The question is simple to state: what pressure gives NaF (rock salt) a density of 3.206 g/cm³, to within 0.010 g/cm³? Calculations with r2SCAN+rVV10 in VASP 6.6.1 provide the answer. For this question, I am limited to 0, 1.5, 3, 4.5 and 6 GPa.

My first run is at 0 GPa. The result is 2.959 g/cm³. My result is too low at this point. Since pressure raises the density, the next setting should be 3 GPa. It gives 3.091 g/cm³. From the last two runs, a straight line suggests about 5.6 GPa. I take 6 GPa, the nearest available setting, which gives 3.207 g/cm³. With this I have reached 3.206 g/cm³ within the tolerance, after three runs in all.